To find which of 12 crystals of three elements has a longitudinal speed of sound within 0.100 km/s of 4.253 km/s, I calculated the candidates in turn with SevenNet-l3i5, using SevenNet 0.13.0. The table below lists the volume per atom of each candidate, which I took from earlier calculations.

| candidate | volume per atom (Å³) |
|---|---|
| ScAl3O6 (R3) | 9.5 |
| HfVO4 (I4_1md) | 11.6 |
| Ir3RuO8 (Cmmm) | 11.0 |
| Zn2PCl (P-6m2) | 21.4 |
| Al3P2N (I-4m2) | 16.3 |
| CoAgP4 (P2_1/c) | 15.7 |
| ZrTi2N (Cmmm) | 15.3 |
| AlCuRh2 (P4/mmm) | 13.4 |
| HfNiGe (half-Heusler) | 17.0 |
| Y4InCu3 (Im-3m) | 22.9 |
| WSiC2 (Pm) | 11.7 |
| Mn2SiO4 (spinel) | 11.0 |

For crystals of three elements, previous results suggest that a larger volume per atom tends to mean a lower longitudinal speed of sound, and I picked candidates accordingly.

1. The first candidate was WSiC2. Its longitudinal speed of sound is 6.262 km/s.
2. The result exceeded the target, and a candidate with a larger volume per atom was chosen, HfNiGe at 17.0 Å³. This gave 4.286 km/s.

So this is the crystal I was looking for, and I stopped after two runs.